Setting the mean nearest-neighbour distance of YAg2 (I4/mmm) by shear strain between [110] and [001]

Using CP2K at the PBE level, we searched for the shear strain between [110] and [001] giving YAg2 (I4/mmm) a mean nearest-neighbour distance of 3.0133 Å, within 0.0020 Å. We can carry out calculations at 0, +0.75, +1.5 and +2.25 %, and at no other settings.

Starting at 0 %, we obtain 3.0449 Å. Starting from an extreme setting gave a value above the target. That leaves only the settings on one side, and +0.75 % comes next, at 3.0337 Å. A straight line through the last two runs reaches the target at about +2.12 %. The nearest available setting is +2.25 %, which gives 3.0119 Å. That is within the tolerance of the target, so the search stops here.

The runs described above are listed below in the order in which they were carried out.

| strain (%) | mean nearest-neighbour distance (Å) |
|---|---|
| 0 | 3.0449 |
| 0.75 | 3.0337 |
| 2.25 | 3.0119 |